## Selection of a crystal from crystals of space group Pm by its band gap

Which of 11 crystals of space group Pm has a band gap of 1.9 eV, within 0.1 eV? This was determined by calculating the band gap of one candidate at a time in SIESTA with AM05.

The following table lists the previously calculated formation energy of each candidate.

```
candidate,formation energy (eV/atom)
NaScBi2Sb2,-0.35
BaSrZrTiO6,-3.33
Hf2SiGe3N8,-0.74
Al3GaSb2As2,-0.22
Zr3SiGe2N8,-0.95
ZnCdCu2O4,-0.73
ScAlB2N4,-1.22
Mg2Zn5CdO8,-1.75
Rb2PNO6,-1.57
Rb2S3N2O3,-0.61
Cs2GeSnCl6,-1.58
```

The choice was guided by a trend seen in earlier results for crystals of space group Pm: a higher formation energy mostly comes with a smaller band gap.

The search begins with Cs2GeSnCl6. Its band gap comes out as 3.2 eV. The value is too high. A candidate with a higher formation energy, Rb2S3N2O3 at -0.61 eV/atom, was calculated next and yields 1.1 eV. The linear estimate based on the last two points gives a formation energy of about -0.98 eV/atom. Among the candidates not yet calculated, Zr3SiGe2N8 is closest at -0.95 eV/atom. It gives 1.9 eV. With the target of 1.9 eV matched within tolerance, the search ends at this crystal after three runs.